Sought: the biaxial strain in the (100) plane that gives Na4Mn4As3P (P4mm) a mean nearest-neighbour distance of 2.629 Å ± 0.001 Å. Method: PBEsol. Program: VASP 6.6.1. Calculations are available only at -0.8, 0, +0.8 and +1.6 %.

Run 1: -0.8 %, result 2.620 Å. The result is too low. The next setting, +0.8 %, was taken on the side indicated by the fact that stretching a crystal usually moves its atoms apart. It gave 2.634 Å. A straight line through the last two runs reaches the target at about +0.23 %. The nearest available setting is 0 %, which gives 2.629 Å. The deviation from the target 2.629 Å is within the tolerance, so the search stops here.